## Matching a target effective electron mass within crystals of three elements

This section identifies a crystal among 11 crystals of three elements whose effective electron mass equals 0.613 mₑ within 0.020 mₑ. Each candidate is calculated in turn with PBE+D3 in CP2K. The table below gives the band gap of every candidate from earlier calculations.

| candidate | structure | band gap (eV) |
|---|---|---|
| Si3Ge3N8 | R3 | 2.882 |
| Ca2OF2 | Cmmm | 2.929 |
| Zn5HgS6 | P3m1 | 0.929 |
| Si7SnC8 | P3m1 | 0.956 |
| NaAgF2 | R-3m | 1.437 |
| GeSn3S8 | P2/m | 0.836 |
| Al4SbAs3 | P-43m | 0.822 |
| K5NaSe3 | P-62m | 1.102 |
| NaBiSe2 | Fd-3m | 1.381 |
| Ge2N2O | Imm2 | 2.595 |
| ZnGeO3 | R3c | 1.182 |

The choice follows a trend from earlier results: among crystals of three elements, a larger band gap mostly comes with a larger effective electron mass. Our first calculation, for Al4SbAs3, gives 0.151 mₑ. A larger band gap should raise the result, so we calculate Ca2OF2, with 2.929 eV, and find 0.602 mₑ. This crystal fulfils the criterion, which concludes the search.